This search asks at which pressure the change in volume per atom of CsCl (CsCl type) reaches -2.57 %, within 0.30 %. PBEsol calculations in Quantum ESPRESSO answer it. For this question, the data set offers runs at 0.5, 1, 1.5 and 2 GPa and nowhere else.

The search begins at 2 GPa, which gives -8.23 %.

A value that is too low at the outermost setting leaves only one direction open. The search therefore tries 1.5 GPa next and obtains -6.54 %.

A straight line through the two latest runs hits the target at roughly 0.33 GPa. At 0.5 GPa, the nearest available setting, the result is -2.49 %.

The result is close enough to the target, and no further run is needed.